## A search of indium-doped crystals that contain tellurium for a given change in volume per atom

We look for a change in volume per atom of 0.632 %, within 0.020 %, among 9 indium-doped crystals that contain tellurium. Each candidate gets its own PET-OMAD-S calculation in UPET. We start from earlier calculations of the distance to the site's neighbours. The table gives it for every candidate.

| candidate | crystal structure | defect | mean distance to neighbours (Å) |
|---|---|---|---|
| CdTe | zinc blende | In-doped, cell of 32 atoms | 2.825 |
| GeTe | R3m | In-doped, −1.5% biaxial strain in the (0001) plane, cell of 32 atoms | 3.010 |
| CdHgTeSe | R3m | In-doped, cell of 28 atoms | 2.748 |
| Sn4Pb2Te3Se3 | P2/m | In-doped, cell of 24 atoms | 3.024 |
| ZnTe | zinc blende | In-doped, cell of 32 atoms | 2.796 |
| MgHg4Te5 | I-4m2 | In-doped, cell of 30 atoms | 2.825 |
| ZnCdTe2 | P3m1 | In-doped, cell of 36 atoms | 2.802 |
| Cd4Te3Se | Pm | In-doped, cell of 32 atoms | 2.754 |
| Cd4HgTe5 | I-4 | In-doped, cell of 30 atoms | 2.824 |

For indium-doped crystals that contain tellurium, distance to the site's neighbours and change in volume per atom mostly move in opposite directions in earlier results. A larger distance to the site's neighbours thus points to a smaller change in volume per atom. This rule is limited to indium-doped crystals that contain tellurium.

1. In-doped CdHgTeSe is calculated first and gives 0.685 %.
2. This is too high. The next candidate should have a larger distance to the site's neighbours. In-doped Cd4Te3Se, at 2.754 Å, gives 0.652 %.

The result matches the target within the tolerance. The search ends with this crystal after two runs.